# Exercise: screening crystals of the Cu3Au type for a chosen density of states near the Fermi level

The task is to find, among 10 crystals of the Cu3Au type, a crystal whose density of states near the Fermi level is 0.42 states/eV per atom within 0.01 states/eV per atom. I run PBE+SOC in Elk 10.4.9 for one candidate after another. All calculations start from structures relaxed with another method, PBE. Below is the mean atomic mass of all candidates, known before the search.

```
candidate	mean atomic mass (u)
ScGa3	64
MnZn3	63
ScIn3	97
ZnAg3	97
NbZn3	72
VZn3	62
Ag3Hg	131
ScAl3	31
Ag3Au	130
MgAg3	87
```

I choose the candidates using a trend from earlier results: among crystals of the Cu3Au type, the density of states near the Fermi level is mostly lower where the mean atomic mass is higher.

My first calculation is for ZnAg3, which gives 0.28 states/eV per atom.

I need a higher value, so I go to a crystal with a lower mean atomic mass. For VZn3, with 62 u, I get 0.50 states/eV per atom.

I draw a straight line through the last two points and read off a mean atomic mass of about 75 u. Among those left, NbZn3 (72 u) is nearest, and I get 0.36 states/eV per atom.

From a linear estimate through the last two results, I expect the target near a mean atomic mass of 68 u. The closest remaining candidate is ScGa3, at 64 u. It yields 0.42 states/eV per atom.

That fits 0.42 states/eV per atom within the tolerance, and the search ends after four runs.